Target: a minimum direct gap of 1.11 eV ± 0.01 eV for NaS (P6_3/mmc). Parameter varied: biaxial strain in the (0001) plane. Method: LDA, SIESTA 5.4.2. The protocol allows calculations at 0, +1, +2 and +3 % and at no intermediate or further settings.

Starting at +2 %, the calculation yields 1.21 eV. The value exceeds the target, and one run does not show which way to go, so +3 % is tried next. It gives 1.25 eV.

The last two runs, joined by a straight line, place the target at about -0.5 %. At 0 %, the nearest setting available, the result is 1.11 eV. With 1.11 eV, the run at 0 % satisfies the target, so the search stops here after three runs.